Screening crystals that contain zinc for a target shear modulus

Which of 10 crystals that contain zinc reaches a shear modulus of 86 GPa, within 3 GPa? To answer this, I computed the shear modulus of one candidate at a time with PBE in VASP 6.6.1.

From earlier calculations, I compiled the volume per atom of all candidates, as listed below.

\begin{tabular}{lr}
\hline
candidate & volume per atom (Å³) \\
\hline
NbZn3 (Cu3Au type) & 15.3 \\
TaZnO3 (cubic perovskite) & 12.7 \\
Zn2SO (P-4m2) & 15.9 \\
Li5Zn (P-62m) & 17.4 \\
ZnGeO3 (R-3) & 10.3 \\
Mg2Zn2SiGeO8 (Imm2) & 10.2 \\
Ca3ZnO4 (R-3m) & 13.1 \\
Li2ZnCdAs2 (P-4m2) & 19.5 \\
Mg2ZnCdSe4 (P-42m) & 26.7 \\
ZnSiSe3 (R3c) & 21.0 \\
\hline
\end{tabular}

For crystals that contain zinc, previous results indicate that the shear modulus is mostly lower when the volume per atom is larger. This guided my selection. The first candidate was Li5Zn, for which I obtained a shear modulus of 9 GPa. The result lies below the target, which calls for a smaller volume per atom. I took Mg2Zn2SiGeO8, at 10.2 Å³, and its calculation gave 84 GPa. This agrees with 86 GPa within the tolerance, so no further candidates needed to be examined.